Screening of crystals that contain indium for effective electron mass

The objective is to find, among 11 crystals that contain indium, a crystal whose effective electron mass is 0.31 mₑ within 0.02 mₑ. Each candidate is calculated separately with r2SCAN+D3(BJ)-ATM in the unnamed code. The candidates and their minimum direct gap, as obtained in earlier calculations, are listed in the table below.

| candidate | structure | minimum direct gap (eV) |
|---|---|---|
| In5As4P | I-4 | 0.33 |
| InSe | P6_3/mmc | 0.88 |
| AlIn5N6 | P31m | 0.63 |
| In2Ag2SeS3 | C2 | 0.74 |
| InHO | Fddd | 2.90 |
| In4SbP3 | P-43m | 0.38 |
| GaInTe2 | P6_3mc | 0.70 |
| YSc2In2N5 | R3m | 2.09 |
| In2O3 | Pbca | 1.74 |
| GaInAg2O4 | C2/m | 1.30 |
| Li2In2SeS3 | C2 | 2.53 |

Earlier results for crystals that contain indium show that those with a larger minimum direct gap mostly have a larger effective electron mass. This guides the choice of the next candidate.

The search begins with In2O3. Its effective electron mass is calculated as 0.18 mₑ. With the result too low, a candidate with a larger minimum direct gap is selected, namely Li2In2SeS3 at 2.53 eV. It yields 0.30 mₑ. The search is therefore complete, with this crystal as the result after two runs.